**Matching a desired electronic permittivity across crystals of two elements**

Among 11 crystals of two elements, we searched for one with an electronic permittivity of 5.5, within 0.2, calculating one candidate at a time with the unnamed plane-wave code at the r2SCAN+D3(BJ)-ATM level. For each candidate, the table below gives the band gap obtained in earlier calculations.

\begin{tabular}{lrr}
\hline
candidate & structure & band gap (eV) \\
\hline
TiO2 & I4\_1/amd & 2.524 \\
SiS2 & P3\_221 & 2.789 \\
TiO2 & rutile & 2.226 \\
SiO2 & P3\_221 & 6.666 \\
SnO2 & P3\_221 & 2.318 \\
GeC & P6\_3mc & 2.442 \\
AlP & zinc blende & 1.909 \\
CdS & wurtzite & 1.662 \\
BeTe & zinc blende & 2.340 \\
AlN & rock salt & 5.599 \\
ZnTe & zinc blende & 1.861 \\
\hline
\end{tabular}

Earlier results for crystals of two elements show that those with a larger band gap mostly have a lower electronic permittivity. This guides the choice among the candidates.

We began with SiO2, whose electronic permittivity comes out as 2.4. Since the result falls short of the target, we moved to a smaller band gap and calculated SiS2 (2.789 eV), obtaining 5.5. With 5.5, SiS2 meets the target of 5.5, after two runs.